Finding the biaxial strain in the (001) plane at which CaSiO3 (cubic perovskite) reaches a given density

Using PBEsol in VASP, we search for the biaxial strain in the (001) plane at which the density of CaSiO3 (cubic perovskite) lies within 0.01 g/cm³ of 4.30 g/cm³. Only the settings -2.25, -1.5, -0.75 and 0 % are open to calculation, so the search proceeds over this list alone.

Starting at −2.25 %, we find 4.33 g/cm³.
At this stage the value is too high. It is known that stretching a crystal usually lowers its density, and so the setting −0.75 % should bring the value closer to the target. The run gives 4.26 g/cm³.
A linear estimate from the last two points puts the target at roughly −1.61 %, so the next run is at −1.5 %, the nearest setting we can use. It yields 4.30 g/cm³.
That is close enough to 4.30 g/cm³ to meet the tolerance, and the search is therefore finished.